At which biaxial strain in the (111) plane does the mean nearest-neighbour distance of SrTiO3 (cubic perovskite) reach 2.12 Å, within 0.01 Å? This is answered by calculations with PBE in CP2K 2026.2. We can perform runs at -4.5, -3, -1.5 and 0 %, but at no other settings.

Starting at 0 %, the result is 2.14 Å. The value so far is too high. Since stretching a crystal usually moves its atoms apart, the next run moves to -1.5 %, which gives 2.12 Å. The deviation from the target is now within the tolerance. The search therefore ends after two runs.